Picking from crystals that contain tungsten the crystal closest to a target mean nearest-neighbour distance

Which of these 13 crystals that contain tungsten has a mean nearest-neighbour distance of 1.8332 Å, within 0.0300 Å? We find out by calculating one candidate after another with vdW-DF3-opt1 in Quantum ESPRESSO. Each candidate with its mean atomic mass, which we already have:

| candidate | structure | mean atomic mass (u) |
|---|---|---|
| RuW | Pmma | 142.5 |
| VW2 | I4/mmm | 139.5 |
| WO3 | P4/ncc | 58.0 |
| TaW2Ge6 | C222 | 109.4 |
| CoW | Pmma | 121.4 |
| W4Si7Ge | Imm2 | 83.7 |
| WO3 | P4/nmm | 58.0 |
| WSi2 | I4/mmm | 80.0 |
| WSi2 | P6_222 | 80.0 |
| CuW | Pmma | 123.7 |
| IrW | Pmma | 188.0 |
| WSi2 | Fddd | 80.0 |
| NiW | Pmma | 121.3 |

Earlier results for crystals that contain tungsten show that those with a higher mean atomic mass mostly have a larger mean nearest-neighbour distance. That guides the choice here.

First candidate: WSi2 (P6_222). Its mean nearest-neighbour distance comes out at 2.5747 Å.

Since that is too high, we pick a crystal with a lower mean atomic mass, namely WO3 (P4/ncc) at 58.0 u. It gives 1.8389 Å.

This crystal meets the condition, and the search ends here.